Target: a mean nearest-neighbour distance of 1.7289 Å ± 0.0006 Å for BSbN2 (R3m). The setting varied is biaxial strain in the (0001) plane, and each run is a PET-OMAD-S calculation in UPET. The available settings are limited to -2.4, -1.6, -0.8 and 0 %.

A first calculation at −1.6 % returns 1.7251 Å. The current value is too low, and stretching a crystal usually moves its atoms apart. The search therefore continued with 0 %, which produced 1.7327 Å.

From a linear estimate the target should lie at roughly −0.80 %. The run is made at −0.8 %, the closest available setting, and returns 1.7289 Å. This is within the tolerance of the target, so the search ends here.